The aim is a lattice parameter c of 2.8736 Å (tolerance 0.0020 Å) for TaN (WC type), to be reached by varying the share of N replaced by O. Calculations use PBEsol in VASP 6.6.1. Calculations are available only at 0, 5.56, 12.5 and 25 %.

The first run, at 5.56 %, gives 2.8773 Å.

This is too high, and one run does not show which direction lowers it. A second run at 12.5 % gives 2.8829 Å.

Linear estimation from the two latest runs gives about 1.0 %. The nearest available setting is 0 %, which returns 2.8732 Å.

This lies within the tolerance, and the search ends after three runs.